At which share of Fe replaced by Mn does the volume per atom of TiNbFe4 (P6_3mc) reach 12.14 Å³, within 0.02 Å³? Calculations with LDA in VASP answer this. Runs are available only at 0, 12.5, 50, 75 and 100 %.

The run at 0 % comes first and gives 11.74 Å³. An end-of-range setting was used first. Its value was too low, and only one direction was left open. The next run, at 12.5 %, gave 11.79 Å³. Still short of the target after a step in the right direction, the search moves on to 50 %: 11.92 Å³. Since the target was not yet reached, the search goes further to 75 %, which gives 12.03 Å³. The last step went the right way but not far enough, so the next run is at 100 %. It gives 12.13 Å³. This lies within the tolerance of the target, so the search ends.